Here the pressure serves as the setting to be tuned. The goal is a shear modulus of 55.99 GPa for BeSO4 (I-4), within 1.00 GPa, as calculated with PBEsol in Quantum ESPRESSO. Runs could be carried out at 0, 4, 8, 12 and 16 GPa and at no other setting.

The first run, at 16 GPa, gives 58.63 GPa. The first run was made at an extreme setting. Its result was too high. This left only the settings on one side as candidates. The next choice was 8 GPa, which gave 44.53 GPa.

Since the results at 8 GPa and 16 GPa bracket the target, 12 GPa is chosen next. It yields 51.42 GPa. Between the neighbouring settings 12 GPa and 16 GPa, the result passes the target of 55.99 GPa. Neither of the two results is close enough to count. The closest is the one for 16 GPa, at 58.63 GPa. The target would be reached at about 14.5 GPa if the result varied linearly between them.